I looked for the share of N replaced by C that brings the lattice parameter a of ZrN (NiAs type) to 3.167 Å, within 0.001 Å, using PBEsol in Quantum ESPRESSO 7.5 and trying one setting after another. I should add that I can only run the calculations at 0, 5.56, 12.5 and 25 % and at nothing in between.

My starting point was 12.5 %, and the result there was 3.175 Å. The value was too high. A single run says nothing about the direction, so the second run went to 25 %, where the result was 3.186 Å.

The last two runs, joined by a straight line, point to about 3.4 %. I ran the nearest setting available, 5.56 %, which came out at 3.167 Å. Since this lies within the tolerance, the search was complete after three runs.